How the pressure sets the lattice parameter c of WMoO6 (P4/mmm)

The task: find the pressure at which WMoO6 (P4/mmm) has a lattice parameter c of 7.5517 Å, give or take 0.0080 Å. Calculations with SevenNet-l3i5, run in SevenNet, will answer it. For this question, the allowed settings are 0, 5, 10 and 15 GPa. A run at any other setting is not possible.

The first calculation, at 0 GPa, gives 7.7100 Å.

So far the value is too high. Since pressure usually shortens the lattice parameters, the next setting should lie on the side this points to, so we try 10 GPa. It gives 7.5958 Å.

From the last two runs, a linear estimate puts the target at roughly 13.9 GPa. We take 15 GPa, the nearest available setting, and obtain 7.5475 Å.

Since this lies within the tolerance, no further runs are needed.